This section looks for the biaxial strain in the (0001) plane that brings the density of GaSe (P6_3/mmc) to 5.13 g/cm³ within 0.01 g/cm³. Each run is a PBE+D3(BJ) calculation in GPAW. Runs can only be done at the following settings: -2.25, -1.5, -0.75 and 0 %.

Starting at 0 %, we obtain 5.01 g/cm³. The result so far is too low. Since stretching a crystal usually lowers its density, the next run uses −0.75 %, which gives 5.06 g/cm³. From the last two runs, a linear estimate puts the target at roughly −1.80 %. We run at −1.5 %, as close as we can get, and obtain 5.12 g/cm³. This value is close enough to the target, and we stop after three runs.

All runs from this page are collected below, in the order in which they were done.

\begin{tabular}{lr}
\hline
strain (\%) & density (g/cm³) \\
\hline
0 & 5.01 \\
-0.75 & 5.06 \\
-1.5 & 5.12 \\
\hline
\end{tabular}